Candidates from a set of 12 sheets that contain molybdenum are calculated in turn, with PBE in VASP, until one has an ionisation energy within 0.060 eV of 8.480 eV.

For each candidate, the mean nearest-neighbour distance is already available from previous calculations.

\begin{tabular}{lr}
\hline
candidate & mean nearest-neighbour distance (Å) \\
\hline
ReMoS4 & 2.40 \\
MoSnS4 & 2.46 \\
WMo2S6 & 2.41 \\
Mo3Te4Se2 & 2.63 \\
MoTeSe & 2.61 \\
MoO3 & 1.77 \\
ZrMoS4 & 2.46 \\
WMoO4 & 2.04 \\
CrMoGe2Te6 & 2.63 \\
WMoTe2S2 & 2.54 \\
Mo2SeS3 & 2.43 \\
Mo3Se4S2 & 2.47 \\
\hline
\end{tabular}

Among sheets that contain molybdenum, a larger mean nearest-neighbour distance has mostly gone with a lower ionisation energy in earlier results. The choice of candidates follows this.

The search starts with Mo2SeS3, which gives 5.729 eV.

The value lies below the target. Next comes MoO3, which has a smaller mean nearest-neighbour distance, namely 1.77 Å, and gives 8.497 eV.

The target was 8.480 eV. This crystal meets it within the tolerance, so the search stops here.